Out of 12 films that contain molybdenum, which one has a surface energy of 2.2 J/m², within 0.1 J/m²? We calculate surface energy one candidate at a time with PBE in Quantum ESPRESSO. For each candidate, the mean nearest-neighbour distance is already known from earlier calculations, as shown in the table.

```
candidate,crystal structure,film,mean nearest-neighbour distance (Å)
Ta2WMo3(010),Amm2,4.6 Å,2.6091
TaMo2(110),Fmmm,6.6 Å,2.6323
TiMo4(110),I4/m,15.0 Å,2.6482
RuMoN2(11-20),P6_3/mmc,4.3 Å,2.0355
TiMoC(11-20),P3m1,6.0 Å,2.0502
WMoSi4(100),C2/m,7.9 Å,2.5472
MoP2(010),Cmc2_1,22.5 Å,2.2800
ZrHf2MoC4(010),C2/m,8.1 Å,2.1510
MoSi3C4(11-20),P3m1,7.8 Å,1.8575
RuMo(11-20),WC type,8.3 Å,2.5941
Ni4ReMo(100),C2/m,7.6 Å,2.5117
MoO2(001),P4_2/mnm,8.0 Å,1.9173
```

Looking at earlier results for films that contain molybdenum, we see that a larger mean nearest-neighbour distance usually comes with a higher surface energy. That tells us where to look.

1. Our first calculation is for TiMoC(11-20), and it gives 3.0 J/m².
2. Since the result is above the target, we pick MoSi3C4(11-20) with its smaller mean nearest-neighbour distance of 1.8575 Å. That gives 2.2 J/m².

That matches the target of 2.2 J/m² within the tolerance, so this crystal is the one we wanted.